Selection among crystals of two elements by linear thermal expansion coefficient at 300 K

The task is to find, among 9 crystals of two elements, one with a linear thermal expansion coefficient at 300 K within 0.40 ×10⁻⁶/K of 11.71 ×10⁻⁶/K. Each candidate requires a separate PBEsol calculation in VASP 6.6.1. Earlier calculations give the following values of Debye temperature for the candidates.

\begin{tabular}{lr}
\hline
candidate & elastic Debye temperature (K) \\
\hline
Cu2Pt (Immm) & 300.5 \\
TaMo2 (I4/mmm) & 396.3 \\
NbO (Pm-3m) & 671.9 \\
SnC (wurtzite) & 476.4 \\
Al3Pt5 (Cmmm) & 320.6 \\
LuAl2 (cubic Laves) & 391.0 \\
CaSn (Cmcm) & 248.7 \\
AlCu3 (Cu3Au type) & 389.4 \\
ScCd (CsCl type) & 292.2 \\
\hline
\end{tabular}

Rule from earlier results, limited to crystals of two elements: a higher Debye temperature mostly goes with a smaller linear thermal expansion coefficient at 300 K. This rule guides the choice.

The first run, on AlCu3, yields 14.56 ×10⁻⁶/K. The result exceeds the target. The next candidate has a higher Debye temperature: SnC (476.4 K), giving 4.04 ×10⁻⁶/K. A straight line through the last two results puts the target at a Debye temperature of about 413.0 K. Of the crystals left, TaMo2 comes nearest, with 396.3 K, and gives 4.84 ×10⁻⁶/K. The value is below the target, which calls for a lower Debye temperature. LuAl2, at 391.0 K, gives 11.64 ×10⁻⁶/K. The tolerance is met, and this crystal is the one looked for. The search took four runs.